Lattice parameter c of HC2 (P2_1/c) as a function of pressure

For HC2 (P2_1/c), the lattice parameter c should be 14.76 Å, within 0.05 Å. Which pressure gives this? HSE06+D3(BJ) calculations in the unnamed code are used to find out. We can run the calculation at 0, 1, 2 and 3 GPa only.

We begin at 0 GPa and get 15.81 Å. The value so far is too high. We know that pressure usually shortens the lattice parameters. So the next setting is 1 GPa. It gives 15.38 Å.

Draw a straight line through the last two results. It meets the target near 2.4 GPa. So the next run is at 2 GPa, which gives 15.05 Å. The last two runs give a straight line. It reaches the target at about 2.9 GPa. We run at 3 GPa, the nearest setting, and get 14.78 Å. This meets the target 14.76 Å. No further runs are needed.

Here are all the runs, in the order in which they were made.

| pressure (GPa) | c (Å) |
|---|---|
| 0 | 15.81 |
| 1 | 15.38 |
| 2 | 15.05 |
| 3 | 14.78 |